**Locating a given formation energy among crystals of space group Pm**

Calculations with PBE+D3(BJ) in GPAW are used to find, among 9 crystals of space group Pm, one whose formation energy equals -0.198 eV/atom within 0.020 eV/atom. One candidate is calculated at a time. The mean atomic mass of each candidate is already known and is listed below.

```
candidate	mean atomic mass (u)
Al3GaIn4Se4S4	65.88
TaGaAs2Br2	93.39
BiSb3S4Br4	85.18
Sn4Te7Se	120.58
Mo4Te3Se2S3	85.06
BiSb2AsTe3Se3	114.71
Re4Te3S5	107.33
Sb4Te4SeS	110.85
GaInBi4Sb2Te12	139.76
```

Among crystals of space group Pm, a higher mean atomic mass has mostly gone with a higher formation energy in earlier results, and the search uses this as a guide.

Calculated first, BiSb3S4Br4 has a formation energy of -0.662 eV/atom. This result is too low. A crystal with a higher mean atomic mass is therefore next. This is GaInBi4Sb2Te12, with a mean atomic mass of 139.76 u. It gives -0.187 eV/atom. This crystal is the one that was sought, and the search ends here.